Here the task is to find which biaxial strain in the (001) plane gives Na3VO4 (I-42m) a volume per atom of 15.740 Å³, within 0.010 Å³, and SevenNet-l3i5 calculations in SevenNet do the work. Now, runs can be done at 0, +0.8, +1.6 and +2.4 %, but not at any other setting.

Beginning at 0 %, the result is 15.529 Å³. What we have so far is too low. Physics helps here: stretching a crystal usually gives it more volume. Following that, the next setting is +1.6 %, and it gives 15.678 Å³.

A straight line through the last two runs reaches the target at about +2.27 %. The nearest setting we can use is +2.4 %, and it gives 15.734 Å³. This lands close enough to 15.740 Å³, so we are done after three runs.

If you want the whole sequence at a glance, every run so far is in the table below, in the order it was made.

| strain (%) | volume per atom (Å³) |
|---|---|
| 0 | 15.529 |
| 1.6 | 15.678 |
| 2.4 | 15.734 |